## Tuning the uniaxial stress of Al3Co (Cu3Au type) by strain along [111] under uniaxial stress

Calculations with PBEsol in VASP are used to determine the strain along [111] under uniaxial stress at which Al3Co (Cu3Au type) has a uniaxial stress of 2.16 GPa, within 0.40 GPa. Runs can be carried out at -2.4, -1.2, +1.2 and +2.4 %, and at no other settings.

A first calculation is made at -1.2 % and gives -2.31 GPa. It is known that more stretching needs more tensile stress. With the current value too low, the search therefore continues at +1.2 %, where the result is 1.96 GPa. The target is reached at +1.2 %, which gives 1.96 GPa. In total, two runs were made.